At what biaxial strain in the (001) plane would the in-plane stress of ScAlO3 (Pnma) reach −10.63 GPa, within 1.00 GPa? Calculations with PBE in VASP 6.6.1 were used to find out. Only a fixed set of settings was available for the simulations: -2.4, -1.2, +1.2 and +2.4 %.

A first calculation at +1.2 % yielded 4.68 GPa. The value so far was too high. Since more stretching needs more tensile stress, the next run used −2.4 %, which gave −10.71 GPa.

This matched −10.63 GPa closely enough, and the search was complete. The runs, interpolated, placed exactly −10.63 GPa near −2.38 %.